Which of 15 crystals of space group Cmcm has a longitudinal speed of sound of 4.209 km/s, to within 0.200 km/s? I answer it with PET-OMat-S in UPET 0.3.1, one candidate after another.

For each candidate, the mean atomic mass is already known. The table gives it.

```
candidate  mean atomic mass (u)
CoRh                       80.9
YRe2GeC                   109.2
FePd6Pt                   111.2
ScZnCu                     58.0
ZrTi2N3                    38.2
K4As3                      54.5
Co3SiGe                    55.5
ScZnNi                     56.3
ScHf3N                    118.9
AlCoRu                     62.3
Si3Ge                      39.2
YSc3InN5                   40.9
Fe2Ni                      56.8
Ni2AuSn                   108.3
TaCoCu                    101.1
```

I let earlier results for crystals of space group Cmcm guide the choice. In those, the longitudinal speed of sound is mostly lower where the mean atomic mass is higher. The first candidate is YRe2GeC, with a longitudinal speed of sound of 4.969 km/s. Too high, so I move to a higher mean atomic mass. ScHf3N has 118.9 u and comes out at 4.301 km/s. It falls within the tolerance, so this crystal is the one, found after two runs.